Searching crystals of space group Pm that contain silicon for a target density

Here 13 crystals of space group Pm that contain silicon are searched for a density of 11.22 g/cm³, within 0.30 g/cm³, with one candidate at a time calculated by LDA in VASP. Listed below is the mean atomic mass of every candidate, which is known in advance.

```
candidate	mean atomic mass (u)
NiPdSiGe	66.46
Zr3TaSi4	70.87
Ni3IrSi3Ge	65.65
Ga3Au2Ir2Si3	107.18
PdPt3Si4	100.50
Zr4Si5P3	49.85
Hf2NiPtSi4	90.39
PdIr3Si3Ge	105.00
V2NiPtSi4	58.50
Si7Ge	33.65
Si3GeSnC3	38.95
Zr6HfTaSi8	70.72
HfSi2N4	41.53
```

Earlier results for crystals of space group Pm that contain silicon show that those with a higher mean atomic mass mostly have a higher density, which guides the choice among these candidates.

First comes HfSi2N4, with a density of 5.75 g/cm³.

With the result below the target, Hf2NiPtSi4 is chosen for its higher mean atomic mass of 90.39 u. It gives 9.79 g/cm³.

Too low a result calls for a higher mean atomic mass, and PdPt3Si4, with 100.50 u, gives 11.39 g/cm³.

Since this is within the tolerance of the target value, this crystal is the one that was looked for, found after three runs.